Selection of a crystal by density from crystals of space group Pm that contain germanium

The target was a density of 11.27 g/cm³, within 0.20 g/cm³, among 12 crystals of space group Pm that contain germanium. Each candidate was calculated separately with PBE in VASP. The candidates and their known values of mean atomic mass were as follows.

| candidate | mean atomic mass (u) |
|---|---|
| Ge4Sn2Te4SeS | 95.78 |
| SiGe5N8 | 35.95 |
| HfTa3Si3Ge | 109.78 |
| Ti3CoSi3Ge | 44.93 |
| MgCuGe2O4 | 37.14 |
| Si2GeN4 | 26.40 |
| Ni2Pd2SiGe3 | 72.03 |
| CoNiSiGe | 54.59 |
| Ni2Pd2Si3Ge | 60.89 |
| HfSi4GeN8 | 33.97 |
| HfTi3Si3Ge | 59.87 |
| CoRuSiGe | 65.18 |

Since earlier results for crystals of space group Pm that contain germanium had mostly paired a higher mean atomic mass with a higher density, this relation was used to pick the next candidate.

Ti3CoSi3Ge was calculated first and gave 5.15 g/cm³.

Since the value was below the target, the search moved to a higher mean atomic mass with Ge4Sn2Te4SeS, at 95.78 u, which gave 5.68 g/cm³.

A result that low called for a higher mean atomic mass. The next candidate, HfTa3Si3Ge, with a mean atomic mass of 109.78 u, gave 11.28 g/cm³.

The result matched the target of 11.27 g/cm³ within the tolerance, so this crystal was the one sought.